This search targets a density of 6.44 g/cm³, within 0.01 g/cm³, for Ti3Sb (Pm-3n), varying the biaxial strain in the (001) plane. All runs use r2SCAN in VASP. Calculations are available only at the following settings: -2.4, -1.6, -0.8 and 0 %.

The search starts at 0 %, with a result of 6.24 g/cm³. It is known that stretching a crystal usually lowers its density. As the value was too low, the search moved to -1.6 %, and the result was 6.37 g/cm³. From a straight line through the two latest runs, the target lies at about -2.46 %. The nearest setting available is -2.4 %. It gives 6.44 g/cm³. The result agrees with the target of 6.44 g/cm³ within the tolerance, so no further runs were made.